**Which share of S replaced by Te brings AsS2 (P2_1) to the wanted maximum gap near the Fermi level?**

We look for the share of S replaced by Te at which the maximum gap near the Fermi level of AsS2 (P2_1) reaches 1.13 eV, within 0.01 eV, and answer this with rVV10 calculations in VASP. At present the workflow accepts just the settings 0, 2.08, 3.12 and 6.25 %.

At 2.08 %, the first calculation yields 0.99 eV.

This is too low, and one run does not show which way to go, so we make a second run at 0 %. It gives 1.13 eV.

That meets the tolerance, and the search for 1.13 eV ends here.